Calculations with PBE, carried out in GPAW 26.7.0, are used to find the biaxial strain in the (0001) plane at which Cd2AsCl (P3m1) has a volume per atom of 30.10 Å³, to within 0.06 Å³. At settings other than -3.6, -2.4, -1.2 and 0 %, no runs could be done.

At 0 %, the first calculation yields 30.84 Å³. The current result is too high, and stretching a crystal usually gives it more volume. This fixes the side on which the next setting is chosen. At -1.2 % the calculation gives 30.48 Å³. A straight line through the last two runs reaches the target at about -2.5 %. The nearest available setting is -2.4 %, which gives 30.08 Å³. This result is close enough to the target of 30.10 Å³, so the search stops here, after three runs in total.